### The shear modulus across crystals that contain aluminium and the search for a chosen value

Calculations with RPBE in VASP 6.6.1 are used to search 10 crystals that contain aluminium for one whose shear modulus comes to 161.01 GPa, allowing a deviation of 5.00 GPa, with one candidate calculated at a time.

As a starting point, the table below collects the volume per atom of each candidate, as obtained in earlier calculations.

| candidate | structure | volume per atom (Å³) |
|---|---|---|
| Al2RhIr | P4/mmm | 13.83 |
| Al3As2P | I-4m2 | 23.07 |
| Ba2TaAlO6 | Fm-3m | 13.39 |
| ScAl3N4 | Pm-3m | 9.55 |
| ScAlN2 | P4/mmm | 10.40 |
| Ga3AlAs4 | P-43m | 24.37 |
| AlP | zinc blende | 21.23 |
| AlRu | CsCl type | 13.76 |
| Sc3AlN4 | Pm-3m | 11.15 |
| Al4AsP3 | P-43m | 21.90 |

Previous results for crystals that contain aluminium suggest an opposing trend: where the volume per atom is larger, the shear modulus is mostly lower, and the search draws on this.

Starting with Sc3AlN4, the calculation gives a shear modulus of 149.76 GPa.

With the value too low, the next choice is ScAl3N4, which has a smaller volume per atom of 9.55 Å³ and gives 174.66 GPa.

The last two results, joined by a straight line, point to a volume per atom of about 10.43 Å³. The search therefore continues with ScAlN2, whose volume per atom of 10.40 Å³ is the closest among those left, and obtains 158.09 GPa.

This crystal thus meets the target of 161.01 GPa, which concludes the search.